The task here is to find, among 11 crystals of four elements, a crystal whose band gap is 4.8 eV within 0.2 eV. Each candidate is calculated in turn with G0W0@PBE in VASP 6.6.1. The crystal structures used here had been relaxed beforehand with PBE.

The known values of the mean atomic mass for all candidates are collected in the table below.

```
candidate,mean atomic mass (u)
AlInAsP (R3m),61.92
AlGaIn2S6 (R3),51.87
BeCdHgTe3 (P3m1),117.47
AlAuAsI (R3m),106.44
Sr2TiSnO6 (Fm-3m),43.78
SrTiAl2O6 (I-42m),28.54
Li2ZrTeO6 (R3),32.87
CsAu3PCl (P3m1),131.71
LaTaPb2O6 (C2/m),83.03
K2NbSbO6 (Fm-3m),38.89
BaCaTi2O6 (I4mm),36.91
```

For crystals of four elements, earlier results indicate that the band gap is mostly smaller where the mean atomic mass is higher. The choice of candidates follows this trend.

We begin with K2NbSbO6, whose band gap comes out at 3.5 eV.

This is too low, so the next candidate should have a lower mean atomic mass. We take Li2ZrTeO6, with a mean atomic mass of 32.87 u, and obtain 4.9 eV.

This crystal therefore meets the target of 4.8 eV within the tolerance, and the search ends after two runs.